**HfSnPb2O6 (I4mm): adjusting pressure to reach a given mean nearest-neighbour distance**

The task in this entry is to find the pressure at which the mean nearest-neighbour distance of HfSnPb2O6 (I4mm) comes to 2.1526 Å, with a tolerance of 0.0010 Å. I use AM05 in SIESTA. For this question I am restricted to runs at 0, 2, 4 and 6 GPa.

The run at 0 GPa comes first and gives 2.1560 Å. With the value too high at this point, I use the fact that pressure usually brings the atoms closer together. Accordingly I run 4 GPa next, which gives 2.1459 Å.

A linear estimate from the last two runs puts the target near 1.3 GPa. I run at 2 GPa, the closest available setting, and get 2.1507 Å. Since the settings 0 GPa and 2 GPa are adjacent and bracket 2.1526 Å without either coming within the tolerance, no setting satisfies the target. I take 2 GPa, with 2.1507 Å, as the closest result. Linear interpolation between the two suggests about 1.3 GPa.